Finding the share of W replaced by Ta that gives WSiGe (Cm) a chosen lattice parameter a

The question here is which share of W replaced by Ta brings the lattice parameter a of WSiGe (Cm) to 8.750 Å, with a tolerance of 0.020 Å. The runs were done with r2SCAN in the unnamed code. Only the settings 0, 25, 50, 75 and 100 % are available for runs.

At 75 %, the first result is 8.843 Å. This is too high, and one run does not tell us which way to go. A second run at 50 % gives 8.781 Å. The last step went the right way but not far enough, so we go further, to 25 %. It gives 8.705 Å. The target of 8.750 Å lies between the results for 25 % and 50 %, which are neighbours among the available settings. Neither is within the tolerance, so the search ends without a match. 50 % comes closest, at 8.781 Å, and linear interpolation puts the target near 40 %.